# Selecting a crystal by band gap from among crystals that contain silver

The aim is to find, among 9 crystals that contain silver, one with a band gap of 1.03 eV within 0.05 eV. Candidates are calculated one by one using evGW0@r2SCAN in VASP. Structural relaxation was carried out separately, using r2SCAN, before the properties were calculated. For all candidates, the mean atomic mass is available in advance:

```json
[
  {"candidate": "AgGaS2 (R-3m)", "mean atomic mass (u)": 60.43},
  {"candidate": "GaIn2Ag3S6 (C2/m)", "mean atomic mass (u)": 67.94},
  {"candidate": "Ag2S (Cmcm)", "mean atomic mass (u)": 82.60},
  {"candidate": "CdAg2SnS4 (Ama2)", "mean atomic mass (u)": 71.89},
  {"candidate": "Ag3PS4 (I-42m)", "mean atomic mass (u)": 60.35},
  {"candidate": "Ag6AsPSe8 (Pm)", "mean atomic mass (u)": 86.56},
  {"candidate": "Ag2Se (Cmcm)", "mean atomic mass (u)": 98.24},
  {"candidate": "Y2CuAgO4 (P-6m2)", "mean atomic mass (u)": 51.65},
  {"candidate": "InAgS2 (I-42d)", "mean atomic mass (u)": 71.70}
]
```

Earlier results for crystals that contain silver show that those with a higher mean atomic mass mostly have a smaller band gap, and this guides the choice of the next candidate.

1. The search starts with GaIn2Ag3S6. Its band gap comes out at 2.15 eV.
2. Too high. The next choice is Ag6AsPSe8, whose mean atomic mass of 86.56 u is higher, and it yields 1.02 eV.

This crystal meets the target of 1.03 eV, which concludes the search after two runs.